Setting the share of Rh replaced by Pt so that Rh (fcc) has the required lattice parameter a

We seek the share of Rh replaced by Pt at which Rh (fcc) has a lattice parameter a of 3.9058 Å (tolerance 0.0070 Å). The lattice parameter a is calculated with PBEsol, using the unnamed plane-wave code. Only 0, 37.5, 62.5, 75 and 100 % may be used as settings for the runs.

Starting at 100 %, the calculation gives 3.9180 Å. The first run, at the outermost setting, gave a value that is too high. With that, the search can only move in one direction. Next comes 75 %, with a result of 3.8839 Å. The target of 3.9058 Å falls between the results for 75 % and 100 %, which are adjacent settings, yet neither result is within the tolerance. We therefore report the closest, 100 %, at 3.9180 Å. Linear interpolation between the two places the target at roughly 91 %.